Target: lattice parameter c of SrCaTi2O6 (P4/mmm) equal to 7.8002 Å, tolerance 0.0040 Å. Variable: pressure. Method: PBE. Program: VASP. Runs are available only at the following settings: 0, 1.5, 3 and 6 GPa.

The first run is made at 0 GPa and gives 7.8246 Å.

Because pressure usually shortens the lattice parameters, and the value obtained so far is too high, the search moves to 1.5 GPa. This run gives 7.8022 Å. The tolerance is met. No further runs are made.